### A search over crystals of space group P-6m2 for a given band gap

We want to find, among 10 crystals of space group P-6m2, one with a band gap of 4.430 eV, give or take 0.040 eV. I calculate the band gap with revTPSS in VASP 6.6.1 for one candidate after the other. Before these calculations, the structures had been relaxed with rev-vdW-DF2. Below, each candidate is listed with its mean atomic mass, which was known beforehand.

| candidate | mean atomic mass (u) |
|---|---|
| WMoO4 | 57.3 |
| TaWTe4 | 145.9 |
| BN | 12.4 |
| MoTeSe | 100.8 |
| WSnTe4 | 135.5 |
| CdPbTe2 | 143.7 |
| WMoTe4 | 131.7 |
| WMoSe4 | 99.3 |
| WMoS4 | 68.0 |
| ReMoSe2S2 | 84.0 |

Among crystals of space group P-6m2, a higher mean atomic mass has mostly gone with a smaller band gap in earlier results. That helped decide which candidate to try.

The first candidate was MoTeSe, with a band gap of 0.482 eV. Since the result is below the target, I moved to a lower mean atomic mass and took BN (12.4 u), which gave 4.456 eV. Since that is close enough to 4.430 eV, this crystal is the one the search was meant to find, and the search ends after two runs.